## Finding the strain along [0001] under uniaxial stress that gives GaB12C2 (R-3m) a wanted mean nearest-neighbour distance

Here we search for the strain along [0001] under uniaxial stress that gives GaB12C2 (R-3m) a mean nearest-neighbour distance of 1.6886 Å, within 0.0010 Å, using MACE-MPA-0 in MACE 0.3.16. The choice is limited to -2.4, -1.2, 0, +1.2 and +2.4 %, the only settings at which runs can be made.

We start at 0 % and get 1.6846 Å. Because stretching a crystal usually moves its atoms apart, a value that is too low points to +2.4 %. That run gives 1.6936 Å.

A straight line through the last two runs reaches the target at about +1.1 %. The nearest available setting is +1.2 %, which gives 1.6892 Å. That is close enough to 1.6886 Å, so we stop.

The table below lists all runs described above, in the order in which they were made.

| strain (%) | mean nearest-neighbour distance (Å) |
|---|---|
| 0 | 1.6846 |
| 2.4 | 1.6936 |
| 1.2 | 1.6892 |